Out of 9 crystals that contain phosphorus, I looked for one with a minimum direct gap of 2.90 eV, within 0.08 eV. Each candidate was calculated in turn using B3LYP in the unnamed plane-wave code. The crystal structures had already been relaxed with r2SCAN before these calculations were done. For each candidate, the known mean atomic mass is shown in the table below.

| candidate | structure | mean atomic mass (u) |
|---|---|---|
| Al3Ga2AsP4 | R3m | 41.92 |
| Al3B2AsP4 | R3m | 30.14 |
| AlGa2In2P5 | Cm | 55.09 |
| Ga7Sb2As2P3 | R3m | 69.60 |
| In3AsP2 | P3m1 | 80.22 |
| Ga2In2As3P | R3m | 78.10 |
| Al7Sb2As2P3 | R3m | 48.23 |
| Al3In2AsP4 | R3m | 50.94 |
| B7Sb2As2P3 | R3m | 40.14 |

For crystals that contain phosphorus, earlier results suggest that a higher mean atomic mass usually goes with a smaller minimum direct gap. This trend helped to decide which candidate to try next. The calculation for AlGa2In2P5, the first candidate, gives 2.46 eV. The value is below the target, so the next candidate has a lower mean atomic mass. This is Al3Ga2AsP4 (41.92 u), which gives 2.86 eV. The result is within the tolerance of the target, which means this is the crystal being looked for. The search took two runs.